Tuning the mean nearest-neighbour distance of NbCrN (P4/nmm) by biaxial strain in the (001) plane

Which biaxial strain in the (001) plane brings the mean nearest-neighbour distance of NbCrN (P4/nmm) to 2.079 Å, within 0.001 Å? PET-OMat-S calculations in UPET 0.3.1 are made at several settings to find out. Runs are available only at -1.2, 0, +1.2 and +2.4 %.

At 0 %, the first result is 2.071 Å.
This is too low, and one run does not show which way to go. A second run at +2.4 % gives 2.058 Å.
By a straight line through the two latest values, the target lies at about -1.5 %. At -1.2 %, the nearest setting, the result is 2.079 Å.
This is within the tolerance. The search ends after three runs.

Below, each run appears in the order in which it was made.

```
strain (%)  mean nearest-neighbour distance (Å)
0                                         2.071
2.4                                       2.058
-1.2                                      2.079
```